### Pressure required for a given density of ZrC (rock salt)

The target is a density of 6.998 g/cm³ for ZrC (rock salt), to within 0.030 g/cm³. The setting varied is pressure, and each run uses PBE in CP2K 2026.2. Of all possible settings, only 0, 5, 10, 15 and 20 GPa are covered by calculations.

The first run, at 0 GPa, gives 6.604 g/cm³. Given that pressure raises the density, and that the present result is too low, the search continues with 10 GPa. The value there is 6.875 g/cm³. A straight line through the last two runs reaches the target at about 14.5 GPa. The nearest available setting is 15 GPa, which gives 7.000 g/cm³. Here the result is close enough to 6.998 g/cm³ to fall within the tolerance, which ends the search.

The table below gives every run in the sequence in which it was performed.

| pressure (GPa) | density (g/cm³) |
|---|---|
| 0 | 6.604 |
| 10 | 6.875 |
| 15 | 7.000 |